We searched 15 crystals of four elements for a mean nearest-neighbour distance of 2.403 Å (within 0.040 Å). The mean nearest-neighbour distance of each candidate was computed in turn with PET-OMat-S in UPET. The table below gives the mean atomic mass of each candidate, which is known beforehand.

```json
[
  {"candidate": "HgPb2Te2Se", "structure": "I4mm", "mean atomic mass (u)": 158},
  {"candidate": "Mg3Hg2SeS4", "structure": "R3m", "mean atomic mass (u)": 68},
  {"candidate": "La2CrFeO6", "structure": "Fm-3m", "mean atomic mass (u)": 48},
  {"candidate": "Ca2VPtO6", "structure": "C2/m", "mean atomic mass (u)": 42},
  {"candidate": "Fe9NiPdPt", "structure": "Pm", "mean atomic mass (u)": 72},
  {"candidate": "Ru2SnPb3O9", "structure": "P4/mmm", "mean atomic mass (u)": 72},
  {"candidate": "CdSn4Te2S3", "structure": "R3m", "mean atomic mass (u)": 94},
  {"candidate": "Hf2SiPbO8", "structure": "Pm", "mean atomic mass (u)": 60},
  {"candidate": "Al2GaSbAs2", "structure": "P3m1", "mean atomic mass (u)": 66},
  {"candidate": "Si2Ge2PbC5", "structure": "R3m", "mean atomic mass (u)": 47},
  {"candidate": "Cr3Fe3Ni2C2", "structure": "P-4m2", "mean atomic mass (u)": 46},
  {"candidate": "TaNbWSi6", "structure": "I4mm", "mean atomic mass (u)": 70},
  {"candidate": "CoIr2RuSi8", "structure": "P2/m", "mean atomic mass (u)": 64},
  {"candidate": "Zn2CdTeS2", "structure": "P3m1", "mean atomic mass (u)": 72},
  {"candidate": "Mn2BiSbO6", "structure": "Cm", "mean atomic mass (u)": 54}
]
```

In earlier results for crystals of four elements, candidates with a higher mean atomic mass mostly also had a larger mean nearest-neighbour distance, so we let the mean atomic mass steer the search. The search starts with Fe9NiPdPt, which gives 2.500 Å. Being above the target, this calls for a candidate with a lower mean atomic mass. CoIr2RuSi8, at 64 u, gives 2.382 Å. This is within the tolerance of the target value, so this crystal is the one we were looking for, found after two runs.